Finding the thickness of a film with (11-20) faces that gives ZnCdO2 (P3m1) the minimum direct gap we want

For ZnCdO2 (P3m1), we look for the thickness of a film with (11-20) faces that brings the minimum direct gap to 0.404 eV, within 0.020 eV. Each run uses PBEsol in the unnamed plane-wave code. The runs are limited to 6.7, 10.1, 13.5 and 16.8 Å, and nothing in between.

We start at 10.1 Å and get 0.659 eV. We're above the target, but with a single run we can't tell which direction helps. So we run at 13.5 Å and get 0.516 eV. Good direction, too short a step. We go further, to 16.8 Å, and get 0.415 eV. Close enough: the result sits within the tolerance, so the search ends here.